The band gap of ZnCdSe2 (P3m1) is to be brought to 1.45 eV, within 0.03 eV, by choice of the thickness of a film with (11-20) faces. Runs at several settings are calculated with PBEsol in the unnamed plane-wave code. No settings other than 6.2, 8.2, 10.3 and 12.4 Å are accessible for the runs.

The search is started at 8.2 Å, where 1.77 eV results. This is too high, and with one run it is not yet known which way to go. A second run is made at 12.4 Å, giving 1.44 eV. This result is accepted, as it falls within the tolerance of the target. The search required two runs.